Finding the strain along a shortest lattice vector under uniaxial stress at which HfSn2Se5S (single layer) reaches a target band gap

The band gap of HfSn2Se5S (single layer) should come to 0.302 eV, within 0.007 eV. Calculations in VASP 6.6.1 with PBE show at which strain along a shortest lattice vector under uniaxial stress this happens. Runs are possible only at -0.5, 0, +0.5 and +1 %.

A run at +1 % opens the search with 0.392 eV. The first run sits at an end of the available range, and its value is too high. This leaves settings on one side only. The next run uses +0.5 % and gives 0.350 eV. A linear estimate places the target at about -0.07 %. Since 0 % is the nearest available setting, the next run uses it and gives 0.306 eV. This meets the target of 0.302 eV within the tolerance, and the search stops.